# Screening crystals that contain nitrogen for a target density

The question is which of 10 crystals that contain nitrogen reaches a density of 6.4 g/cm³ within 0.3 g/cm³. Calculations with PET-OMAD-S in UPET address one candidate at a time. Candidates and their known mean atomic mass:

| candidate | mean atomic mass (u) |
|---|---|
| Ta2Nb3N5 (R-3m) | 71.07 |
| Si3Sn3N8 (R3) | 39.46 |
| ZrHf2Ti2N5 (C2/m) | 61.40 |
| Sc2GaInN4 (P3m1) | 41.31 |
| Ga2In4Sb5N (P3m1) | 101.79 |
| Ga3In2N5 (R3m) | 50.88 |
| Zr2HfN3 (Cmcm) | 67.16 |
| Al7BN8 (P3m1) | 19.48 |
| TaNbN2 (Pc) | 75.47 |
| Sc4Ga3PN8 (Pm) | 33.25 |

For crystals that contain nitrogen, earlier results indicate that mean atomic masses and densities mostly rise together. Candidates are chosen accordingly.

Candidate 1, Si3Sn3N8: density 5.4 g/cm³. Below target. Sc2GaInN4, whose mean atomic mass is higher at 41.31 u, gives 5.0 g/cm³. Sc2GaInN4 moves the value away from the target. The rule of thumb fails here, and mean atomic mass is not the only factor. The search continues. With the result too low, the next choice is Ga3In2N5, which has a higher mean atomic mass (50.88 u). The calculation gives 6.5 g/cm³. This crystal satisfies the search for 6.4 g/cm³. Total: three runs.